Adjusting biaxial strain in the (111) plane to reach a target minimum direct gap in ZnS (zinc blende)

For ZnS (zinc blende), the biaxial strain in the (111) plane is varied until the minimum direct gap comes to 2.632 eV within 0.010 eV, with each run calculated by r2SCAN in VASP 6.6.1. For now, the runs are limited to the settings -1, -0.5, 0, +0.5 and +1 %.

The search begins at 0 %, which gives 2.719 eV. Next comes +0.5 %, because the value is too high and one run alone does not tell which way to go. This gives 2.656 eV. The last change moved toward the target without reaching it, and +1 %, further on, gives 2.593 eV. Neither +0.5 % nor +1 % is close enough, although these neighbouring settings give results on either side of 2.632 eV. Of the two, +0.5 % is closer, at 2.656 eV. A linear estimate between them reaches the target at roughly +0.69 %.

The table below lists every run described above, in the order in which it was made.

```json
[
  {"strain (%)": 0, "minimum direct gap (eV)": 2.719},
  {"strain (%)": 0.5, "minimum direct gap (eV)": 2.656},
  {"strain (%)": 1, "minimum direct gap (eV)": 2.593}
]
```